A density of states near the Fermi level of 0.43 states/eV per atom, to within 0.03 states/eV per atom, is sought among 10 films with (101) faces that contain ruthenium. Each candidate in turn is calculated with PBEsol in the unnamed plane-wave code.

The following table lists the mean nearest-neighbour distance of the candidates, drawn from calculations carried out earlier.

| candidate | crystal structure | film | mean nearest-neighbour distance (Å) |
|---|---|---|---|
| NiRuSi4(101) | – | 13 Å, Si at the surface | 2.306 |
| AlNiRuSi3(101) | – | 13 Å, Al at the surface | 2.317 |
| Ti5Ru4W(101) | P4/mmm | 9.0 Å | 2.539 |
| Ta2Nb6Ru(101) | – | 9 Å, Ta at the surface | 2.648 |
| Ti4AlRu5(101) | P4/mmm | 11.9 Å | 2.507 |
| NiRuSi3Ge(101) | – | 13 Å, Ge at the surface | 2.314 |
| Al5Co4Ru(101) | – | 11 Å, Al at the surface | 2.429 |
| Fe3Ni5Ru2(101) | – | 10 Å, Ru at the surface | 2.466 |
| Al3CuRu2(101) | P4/mmm | 11.4 Å | 2.496 |
| Al9Co8CuRu2(101) | – | 11 Å, Cu at the surface | 2.428 |

In earlier results for films with (101) faces that contain ruthenium, a higher density of states near the Fermi level was mostly found where the mean nearest-neighbour distance was larger. This relation, limited to films with (101) faces that contain ruthenium, is used to select candidates.

1. The first calculation, for Ti5Ru4W(101), yields 0.66 states/eV per atom.
2. The result is above the target, which points to a crystal with a smaller mean nearest-neighbour distance. Fe3Ni5Ru2(101), whose mean nearest-neighbour distance is 2.466 Å, gives 1.22 states/eV per atom.
3. This goes against the rule of thumb: Fe3Ni5Ru2(101) lies further from the target, showing that mean nearest-neighbour distance is not the whole story. The search goes on. Since the result exceeds the target, NiRuSi3Ge(101) is chosen next for its smaller mean nearest-neighbour distance of 2.314 Å. Its value is 0.30 states/eV per atom.
4. A straight line through the last two results puts the target at a mean nearest-neighbour distance of about 2.335 Å. Of the candidates left, AlNiRuSi3(101) comes closest (2.317 Å), and it gives 0.43 states/eV per atom.

The search therefore ends here, after four runs, with this crystal as the answer.